At which biaxial strain in the (0001) plane does the band gap of GaInAsP (R3m) reach 0.558 eV, within 0.006 eV? GLLB-SC calculations in GPAW 26.7.0 are used to find out. The calculations start from structures that had already been relaxed with PBE. The accessible settings are limited to -1, -0.5, 0, +0.5 and +1 %.

The search begins at 0 %, with a result of 0.610 eV. The value is too high, but a single point gives no direction. At +0.5 % the result is 0.575 eV.

The last step helped but fell short. The run at +1 %, further along, gives 0.545 eV. The search ends without a match. The results at +0.5 % and +1 %, which are neighbours among the available settings, bracket 0.558 eV, yet both fall outside the tolerance. +1 % comes closest, at 0.545 eV. Linear interpolation puts the target near +0.78 %.